### Search over biaxial strain in the (0001) plane for a set strain normal to the plane of Al3Pt2 (P-3m1)

The strain normal to the plane of Al3Pt2 (P-3m1) should come to -2.12 % (tolerance 0.30 %). The biaxial strain in the (0001) plane is varied, and each setting is calculated with MACE-MPA-0 in MACE. Calculations are limited to -3, -1.5, +1.5 and +3 %.

At +1.5 % the result is -1.15 %. A crystal that is stretched in a plane usually gets thinner across it. With the value too high, that points to +3 % as the next setting. Result: -2.08 %. Result accepted: +3 % gives -2.08 %, close enough to -2.12 %, after two runs.